### A target formation energy among crystals that contain zirconium

Among 12 crystals that contain zirconium, the aim is one with a formation energy of -0.6699 eV/atom, give or take 0.1000 eV/atom. The formation energy is calculated with PBE in Quantum ESPRESSO for one candidate after another.

As a starting point, here is the mean nearest-neighbour distance of each candidate from earlier calculations.

```
candidate    structure  mean nearest-neighbour distance (Å)
ZrSiO4           F-43m                               1.6884
Zr3Si3N8            Pm                               1.8346
ZrTiGe2          P-6m2                               2.6506
Sr2ZrPbO6       P4/mbm                               2.2221
Zr3HfO8             P2                               2.0505
SrZrRuPbO6        Pmmm                               2.1743
Zr2CuSbO6       P4/mmm                               2.2125
ZrHfIn3Au3        Fmm2                               3.0237
Zr2Au           I4/mmm                               2.9962
Zr2Hf3N5          C2/m                               2.2602
ZrIr3       Cu3Au type                               2.8119
BaCaZr2O6        I-42m                               2.2165
```

Guided by earlier results for crystals that contain zirconium, the search relies on the finding that those with a larger mean nearest-neighbour distance mostly show a higher formation energy. The first candidate is BaCaZr2O6, and its formation energy comes out as -3.2504 eV/atom. To bring the value up, a crystal with a larger mean nearest-neighbour distance is chosen: ZrHfIn3Au3, at 3.0237 Å. It gives -0.3054 eV/atom. Joining the last two results with a straight line points to a mean nearest-neighbour distance of roughly 2.9238 Å. That makes Zr2Au, with 2.9962 Å, the next choice. It returns -0.4309 eV/atom. Too high, then. Next is ZrIr3, whose mean nearest-neighbour distance of 2.8119 Å is smaller, and it yields -0.7334 eV/atom. This crystal fits, and the search ends here.